## Finding the right share of Ce replaced by Zr for a chosen density in CeO2 (fluorite)

The aim is to find the share of Ce replaced by Zr that gives CeO2 (fluorite) a density of 6.27 g/cm³, within 0.05 g/cm³. This is worked out with a series of calculations using MACE-MPA-0 in MACE. Only 0, 25, 75 and 100 % are available as settings for the runs.

We start at 100 % and get 5.96 g/cm³. The opening run sat at one end of the range of settings, and its value was too low. With only one direction left to explore, we move to 75 %, which produces 6.27 g/cm³. That is within the tolerance, so the search ends here after two runs.